The question is at which share of Sn replaced by Pb the volume per atom of LaSnO (P4/nmm) reaches 23.74 Å³, within 0.05 Å³. I answered it with TM calculations in VASP 6.6.1. My runs are limited to 0, 25, 50, 75 and 100 %, with nothing in between.

First I tried 0 %. That gives 22.80 Å³. A run at one limit of the range gave a value that is too low. The search can only move inward from there. Next comes 25 %, with a result of 23.07 Å³. Right direction, not far enough. Going on to 75 % gives 23.51 Å³. The last step helped but wasn't enough, so I went further to 100 %, which comes out at 23.73 Å³. That falls inside the tolerance, and the search took four runs in total.